# Finding the biaxial strain in the (001) plane that gives Al2O3 (C2/m) the wanted minimum direct gap

So, for Al2O3 (C2/m), we're looking for the biaxial strain in the (001) plane where the minimum direct gap comes out at 4.45 eV, within 0.01 eV. Each run is a PBE calculation in VASP. Our options for the calculation are 0, +0.5, +1 and +1.5 %. Any answer has to be one of these.

At 0 %, the first calculation comes out at 4.73 eV. Look at where we started: an end of the range, and the value was already too high. Only one direction is left, so we go to +1 %, which gives 4.55 eV.

Drawing a straight line through these two points, the target falls at roughly +1.56 %. We go to +1.5 %, the closest setting we can use, and get 4.45 eV. That is within the tolerance, so we stop.

To keep track, the table below lists every run in the order we made them.

```
strain (%)	minimum direct gap (eV)
0	4.73
1	4.55
1.5	4.45
```